For ZrHf2TiO8 (P-42m) I look for the strain along [100] under uniaxial stress at which the volume per atom comes to 10.574 Å³, within 0.005 Å³, using PET-OMAD-S calculations in UPET. For this question I work with the settings -0.75, 0, +0.75 and +1.5 % only, because those are the ones at which a run can be done.

Starting at +0.75 %, I find 10.639 Å³. Since the value is too high and stretching a crystal usually gives it more volume, I shift to -0.75 %. The result there is 10.571 Å³. The result lies within the tolerance of the target, so I am done after two runs. For exactly 10.574 Å³, interpolation between the runs gives about -0.684 %.